We search 10 films that contain tin for an electron affinity of 3.06 eV, within 0.10 eV. Each candidate is calculated in turn with r2SCAN+D3(BJ) in the unnamed code.

The table below lists the band gap of each candidate from earlier calculations.

| candidate | crystal structure | film | band gap (eV) |
|---|---|---|---|
| Li2SnF6(10-10) | P-31m | 17.5 Å | 6.398 |
| BeSnP2(110) | I-42d | 5.7 Å | 0.351 |
| Sr2HfSnO6(100) | I4/m | 11.3 Å | 3.333 |
| Sr2SnO4(110) | Cmce | 13.0 Å | 2.934 |
| SiGeSnN4(010) | P2_1/m | 7.8 Å | 0.480 |
| Mg2SnS3(10-10) | P-3m1 | 9.8 Å | 1.267 |
| Zn2GeSnAs4(100) | I-4 | 5.7 Å | 0.221 |
| Ag2SnSeS2(100) | Cmc2_1 | 12.2 Å | 1.208 |
| SnO2(110) | rutile | 10.2 Å | 1.335 |
| SiSn(10-10) | wurtzite | 11.0 Å, H-capped | 1.010 |

Earlier results for films that contain tin show that those with a larger band gap mostly have a smaller electron affinity. This guides the choice.

First candidate: SnO2(110). Result: 6.23 eV. Too high. Next is Li2SnF6(10-10), whose band gap is larger at 6.398 eV. The result is 2.94 eV. The result falls short of the target. We move to Sr2HfSnO6(100), with a smaller band gap of 3.333 eV, and get 2.99 eV. This meets the target of 3.06 eV. The search ends here.